Which of 9 crystals that contain aluminium has a formation energy of -2.69 eV/atom, within a tolerance of 0.10 eV/atom? To answer this, the formation energy is computed for each candidate in turn with r2SCAN in the unnamed code. The following table lists the candidates together with their mean atomic mass, which is already known.

```
candidate    structure  mean atomic mass (u)
LuAlGa2O6           Cm                    44
HfAl2PbO6       P4/mmm                    54
AlCu5Au2        I4/mmm                    92
HfTiAlCuO6          R3                    41
ScAlN2           I-42d                    25
LaYAl2O6           R32                    38
Al3NiCuRu         P3m1                    51
Ta3Al5          P4/mmm                    85
Al3InSbAs2P       Amm2                    62
```

Earlier results for crystals that contain aluminium show that those with a higher mean atomic mass mostly have a higher formation energy, and this tendency guides the choice of candidates.

Starting with Ta3Al5, the calculated formation energy amounts to -0.28 eV/atom. Since the value exceeds the target, the search turns to a crystal with a lower mean atomic mass, namely LuAlGa2O6 (44 u). The result is -2.72 eV/atom. Accordingly, this is the crystal sought, and no further candidates need to be examined.